Here we look for a crystal with a density of 4.714 g/cm³, within 0.300 g/cm³, among 11 crystals of three elements. One candidate at a time is calculated with MACE-MPA-0 using MACE 0.3.16. To guide the choice, the table below gives the known mean atomic mass for every candidate.

```
candidate	structure	mean atomic mass (u)
Sn4Se3S	Pmmm	93
Na3ScCl6	P2_1/c	33
Y2AsBr3	P4/mmm	82
BaZnO2	P3_121	59
NbMnN	I-4m2	54
Co4WMo3	P-6m2	88
HfTiS4	Pc	59
VPt4Mo	C2/m	155
NiCuPt	half-Heusler	106
Co3Ni2Si10	I4/mmm	38
FeCoNi2	R3m	58
```

What do earlier results for crystals of three elements tell us? Mostly, a higher mean atomic mass goes together with a higher density, and we will let this guide the choice.

First on the list is NiCuPt, which gives a density of 11.742 g/cm³. The value lies above the target. A crystal with a lower mean atomic mass is therefore next: NbMnN, whose mean atomic mass is 54 u. It gives 7.201 g/cm³. Because the result is too high, we choose Na3ScCl6, whose mean atomic mass of 33 u is lower. Its result is 2.201 g/cm³. Using a straight line through the two latest results, the estimate is a mean atomic mass of about 44 u. Of the candidates left, Co3Ni2Si10 (38 u) is closest, and its result is 4.859 g/cm³. This crystal matches the target, which ends the search after four runs.